Find the biaxial strain in the (0001) plane for which the volume per atom of Pd3P2S8 (P-3m1) equals 22.05 Å³, within 0.02 Å³. The calculations use PBE+D3(BJ) and run in GPAW 26.7.0. A calculation is possible at -1.5, -1, -0.5 and 0 %, but at no other setting.

First, a run at 0 %. This gives 22.33 Å³.

We have a value that is too high. It is known that stretching a crystal usually gives it more volume. This points to -0.5 % as the next setting. That run gives 22.19 Å³.

The last two runs define a straight line. On it, the target lies at roughly -1.00 %. The closest setting we can use is -1 %, which gives 22.05 Å³.

The result lies within the tolerance. We are done after three runs.